The task was to find a crystal with an effective hole mass of 0.58 mₑ, within 0.07 mₑ, among 11 crystals of space group P4/mmm. Calculations used PBEsol in VASP, one crystal after another.

The table shows the minimum direct gap of the candidates, as found in earlier calculations.

```
candidate   minimum direct gap (eV)
Cs2CaV4O12                     2.45
BaSr2Hf3O9                     3.88
Sc2ZrPbO6                      1.08
La2MgTiO6                      1.82
TaPbNO2                        0.53
CaCdF4                         4.28
BaTiSO2                        0.79
CsNb2SbO7                      1.95
K2LiInCl6                      1.66
CsCd4P3                        0.43
Li2SnPbI6                      0.48
```

Among crystals of space group P4/mmm, a larger minimum direct gap had mostly gone with a larger effective hole mass in earlier results. We used this to choose.

The first candidate was La2MgTiO6. Its effective hole mass came out as 0.94 mₑ.

The result was above the target. We chose Sc2ZrPbO6, whose minimum direct gap was smaller at 1.08 eV. It gave 1.08 mₑ.

Sc2ZrPbO6 did not follow the rule. Its result moved away from the target. Minimum direct gap alone did not decide the outcome. We continued. Since the result is too high, CsCd4P3 is chosen next for its smaller minimum direct gap of 0.43 eV. It yields 0.20 mₑ.

We drew a straight line through the last two results. It reached the target at a minimum direct gap of about 0.71 eV. The closest remaining candidate was BaTiSO2 (0.79 eV). It gave 0.57 mₑ.

That result lay within the tolerance. This was the crystal looked for, found after four runs.